Sought: the pressure at which Cs2CdS2O6 (R-3m) has a minimum direct gap of 3.881 eV, within 0.020 eV. Calculations with PBEsol in GPAW 26.7.0. Of all settings, only 0, 1.5, 3 and 6 GPa can be used for runs.

The first run, at 0 GPa, gives 3.543 eV. The first run used the extreme setting, and its value was too low, so only settings on one side remain. Next is 1.5 GPa, giving 3.619 eV. The last two runs, joined by a straight line, put the target near 6.7 GPa. At 6 GPa, the closest setting available: 3.869 eV. That matches 3.881 eV within tolerance, and the search stops here, after three runs.